## Matching a required band gap within a set of crystals that contain nitrogen

Target: a band gap of 1.12 eV, within 0.10 eV, among 11 crystals that contain nitrogen. Each candidate is calculated with r2SCAN+D3(BJ) in GPAW, one after the other. Before these calculations, all structures had been relaxed with PBEsol.

For all candidates, the mean atomic mass is known beforehand:

```
candidate   structure  mean atomic mass (u)
ZnGeN2          I-42d                  41.5
Al4GaN5          Imm2                  24.8
Al6PN5             Cm                  21.9
Si2CN4         P2_1/m                  17.7
Zn2SiGeN4          Pc                  35.9
Al4N3F3            C2                  20.7
In6PN5             Cm                  65.8
AlBAsN            R3m                  31.7
Al3GaAs2N2      P-4m2                  41.1
AlB3N4           Amm2                  14.4
AlIn2N3        Cmc2_1                  49.8
```

The choice of candidate follows a trend from earlier results for crystals that contain nitrogen: where the mean atomic mass is higher, the band gap is mostly smaller.

First calculated is AlB3N4. Its band gap comes out as 3.82 eV.

To lower the result, the search moves to a higher mean atomic mass, choosing ZnGeN2 (41.5 u). Its result is 2.08 eV.

The result lies above the target. Next is AlIn2N3, whose mean atomic mass of 49.8 u is higher, and the calculation gives 1.09 eV.

This crystal is the one that was looked for, and the search ends after three runs.